**A search of crystals that contain cerium for a specified shear modulus**

We search among 11 crystals that contain cerium for a crystal with a shear modulus of 60.68 GPa, within 1.00 GPa. We calculate the shear modulus for one candidate at a time with MACE-MPA-0 in MACE 0.3.16. Earlier calculations provide the mean nearest-neighbour distance of each candidate, listed in the following table.

```
candidate           mean nearest-neighbour distance (Å)
Ce2TiO6 (P-3m1)                                  2.1880
SrCeH6 (R-3m)                                    2.1553
CeAsO4 (I4_1/a)                                  1.8583
Ce2CoO4 (I4/mmm)                                 2.0878
CeIn3Hg2Rh (P-4m2)                               2.9102
CeB5C (P4mm)                                     1.7953
CeAsO (P4/nmm)                                   2.3641
CeTiS2 (R-3m)                                    2.5931
LaCeH6 (R-3m)                                    2.3363
Ce2CdPt2Pb (Cm)                                  2.8515
BaNaCePO6 (F-43m)                                2.0241
```

The choice of candidates follows a trend seen in earlier results for crystals that contain cerium. In these, a larger mean nearest-neighbour distance usually comes with a lower shear modulus. The first candidate is CeIn3Hg2Rh, whose shear modulus comes out at 31.13 GPa. To bring the value up, we move to CeAsO, which has a smaller mean nearest-neighbour distance (2.3641 Å). Its result is 60.55 GPa. This makes it the crystal sought, and the search stops here.